### Matching a wanted change in volume per atom within tantalum-doped crystals that contain oxygen

Which of 16 tantalum-doped crystals that contain oxygen has a change in volume per atom of 1.20 %, within 0.10 %? To find out, I calculated the change in volume per atom with PBEsol in the unnamed code for one candidate after another. Here are the candidates with their distance to the site's neighbours, as found in earlier calculations:

| candidate | crystal structure | defect | mean distance to neighbours (Å) |
|---|---|---|---|
| MgSnO3 | R-3 | Ta-doped, cell of 40 atoms | 2.0136 |
| LaNbO4 | I4_1/a | Ta-doped, cell of 48 atoms | 1.8715 |
| MoSnO4 | I4_1md | Ta-doped, cell of 24 atoms | 2.0013 |
| Sr2ZnMoO6 | I4/m | Ta-doped, cell of 40 atoms | 1.9752 |
| V3CrO8 | Cmmm | Ta-doped, cell of 24 atoms | 1.9712 |
| CaV2O6 | C2/m | Ta-doped, cell of 27 atoms | 1.9280 |
| GeO2 | P4_2/mnm | Ta-doped, cell of 48 atoms | 1.9770 |
| Mg3Nb6O11 | P-3m1 | Ta-doped, cell of 40 atoms | 2.1061 |
| YVO4 | I4_1/a | Ta-doped, cell of 24 atoms | 1.8641 |
| CaTiGeO5 | C2/c | Ta-doped, cell of 32 atoms | 1.9830 |
| BaNb4O6 | P4/mmm | Ta-doped, cell of 33 atoms | 2.0615 |
| Ba2Nb5O9 | P4/mmm | Ta-doped, cell of 32 atoms | 2.0711 |
| LaVO4 | P2_1/c | Ta-doped, cell of 24 atoms | 1.8616 |
| HfW2O8 | P-3m1 | Ta-doped, cell of 33 atoms | 1.8480 |
| Hf2SiGeO8 | I-4m2 | Ta-doped, cell of 48 atoms | 1.8757 |
| ZrHf2TiO8 | P-42m | Ta-doped, cell of 48 atoms | 2.1528 |

In my earlier results for tantalum-doped crystals that contain oxygen, those with a larger distance to the site's neighbours mostly have a smaller change in volume per atom. I used this to guide the choice, but only within tantalum-doped crystals that contain oxygen.

1. I calculated Ta-doped MoSnO4 first. The result was 0.96 %.
2. The result was below the target, so the next run was Ta-doped CaTiGeO5, with its smaller distance to the site's neighbours of 1.9830 Å. It gave 1.24 %.

The value is close enough to 1.20 %, so this crystal is the one I wanted, found after two runs.